The target is a work function of 5.9 eV with a tolerance of 0.1 eV, among 10 sheets that contain niobium. Calculations use rVV10 in the unnamed plane-wave code, one candidate at a time. The mean nearest-neighbour distance of every candidate is known from earlier calculations and listed below.

```
candidate                  form  mean nearest-neighbour distance (Å)
TaNbPdSe6              2 layers                                 2.57
HfTaNb2S8              2 layers                                 2.50
NbMoS4                 2 layers                                 2.45
Nb2PdSe2S4             2 layers                                 2.46
NbS2        parallel, S over Nb                                 2.50
Nb3ReSe8               2 layers                                 2.60
Ta3NbS8                3 layers                                 2.50
NbW2S6                 2 layers                                 2.44
NbWTe4                 2 layers                                 2.78
TiNbSe             single layer                                 2.70
```

Earlier results for sheets that contain niobium show that those with a larger mean nearest-neighbour distance mostly have a smaller work function. This guides the choice.

NbWTe4 is calculated first and gives 5.1 eV. The last result is below the target, so TaNbPdSe6 follows, whose mean nearest-neighbour distance of 2.57 Å is smaller. It yields 5.3 eV. The value is too low. Moving to a smaller mean nearest-neighbour distance, we take NbW2S6, whose mean nearest-neighbour distance is 2.44 Å, and obtain 5.9 eV. This crystal is the one that was looked for, so the search ends after three runs.